# Crystals of space group P-3m1 with a prescribed density of states near the Fermi level

Among 8 crystals of space group P-3m1, one with a density of states near the Fermi level of 0.34 states/eV per atom, within 0.01 states/eV per atom, is sought. Candidates are calculated one at a time with PBEsol+D3(BJ) in GPAW 26.7.0. Before these calculations, the structures were relaxed with PBE+D3(BJ).

The mean atomic mass of each candidate is already known and is listed below.

| candidate | mean atomic mass (u) |
|---|---|
| Al2Te3 | 87 |
| Cu2Sb2Se5 | 85 |
| ZnAg2SiSe4 | 78 |
| GaAlP2 | 40 |
| GaSbI | 106 |
| AlBP2 | 25 |
| AlInP2 | 51 |
| Al2GaInSe6 | 71 |

Among crystals of space group P-3m1, a higher mean atomic mass has mostly come with a higher density of states near the Fermi level in earlier results, which guides the selection. The first candidate is GaSbI, with a density of states near the Fermi level of 0.40 states/eV per atom. Since the result lies above the target, the next candidate should have a lower mean atomic mass. The choice is Al2Te3 (87 u), giving 0.35 states/eV per atom. The crystal sought is thus found, its value meeting the target of 0.34 states/eV per atom within the tolerance.